# Screening crystals of space group Cm for a chosen value of effective electron mass

Using PBE+D3(BJ) in VASP, we calculate the effective electron mass of 11 crystals of space group Cm one at a time until one reaches 0.07 mₑ, within 0.01 mₑ.

For reference, the table lists the minimum direct gap of each candidate, taken from earlier calculations.

| candidate | minimum direct gap (eV) |
|---|---|
| Ga2In2TeSe3 | 0.317 |
| HfPtSe3S | 0.979 |
| YBi2SbS6 | 1.153 |
| AlCuBr2Cl2 | 1.592 |
| AlInSe2 | 1.224 |
| As2Se2S | 0.842 |
| Ga2InBN4 | 1.061 |
| GaCuBr2Cl2 | 0.683 |
| In6Te3Se2S | 0.759 |
| AlB2PN2 | 1.903 |
| ZnSn7O8 | 0.968 |

Among crystals of space group Cm, a larger minimum direct gap has mostly gone together with a larger effective electron mass in earlier results. This trend, which we apply only within crystals of space group Cm, guides our choice.

The first candidate is In6Te3Se2S, whose effective electron mass comes out at 0.16 mₑ.

The value is too high. A smaller minimum direct gap should help, so we take GaCuBr2Cl2, whose minimum direct gap is 0.683 eV, and obtain 0.47 mₑ.

The result for GaCuBr2Cl2 does not follow the expected trend and lies further from the target. So the minimum direct gap is not all that counts, and the search goes on. Since the result is above the target, we turn to a crystal with a smaller minimum direct gap, namely Ga2In2TeSe3 (0.317 eV). It gives 0.07 mₑ.

This crystal satisfies the target of 0.07 mₑ, which ends the search.